**The formation energy of crystals that contain tantalum: selecting a candidate with a desired value**

Which of 15 crystals that contain tantalum has a formation energy of -1.9107 eV/atom, to within 0.1000 eV/atom? To answer this, the formation energy is calculated with SevenNet-l3i5 in SevenNet 0.13.0 for one candidate at a time. Each candidate is listed below with its mean atomic mass, which does not need to be calculated.

| candidate | mean atomic mass (u) |
|---|---|
| TaCrRu2N4 (P3m1) | 61 |
| Na2Ta2S5O (I4/mmm) | 58 |
| Sr2TaRuO6 (P4/mmm) | 55 |
| Y5ScTa2O14 (C2/m) | 49 |
| BaTaPO2 (P4/mmm) | 76 |
| Ta2NbWP4 (P3m1) | 95 |
| Sr2TaGaO6 (I4/m) | 52 |
| TaW2N3 (P-6m2) | 98 |
| Ta6AlSi (Pm-3) | 143 |
| Ba2TaAlO6 (Fm-3m) | 58 |
| Ta2NbAs2P (Pm) | 106 |
| Zr2TaSi9C12 (P31m) | 32 |
| ScTaO4 (P2_1/c) | 48 |
| TaNbAg2O6 (R3) | 59 |
| Ta3Co3SiGe2 (P-62m) | 99 |

Among crystals that contain tantalum, a higher mean atomic mass has in earlier results mostly gone together with a higher formation energy. The search draws on this tendency.

The first candidate is Ba2TaAlO6, for which the formation energy comes out as -2.9856 eV/atom. Since the value falls short of the target, the next candidate should have a higher mean atomic mass. The choice falls on BaTaPO2 (76 u), which gives -1.9574 eV/atom. BaTaPO2, at -1.9574 eV/atom, satisfies the target of -1.9107 eV/atom, so no further candidates need be calculated.